# Determination of the biaxial strain in the (0001) plane that gives BP (wurtzite) the required band gap

The aim is to find the biaxial strain in the (0001) plane at which the band gap of BP (wurtzite) reaches 1.010 eV, within 0.010 eV. This is determined by calculations with PBE in GPAW. Calculations are available only at the following settings: -1, -0.5, 0, +0.5 and +1 %.

At 0 %, the starting point, the calculation returns 1.077 eV.

Being above the target, this result calls for a second run to show the direction of change. At −0.5 %, the value is 1.008 eV. This result is within the tolerance, and the search ends after two runs.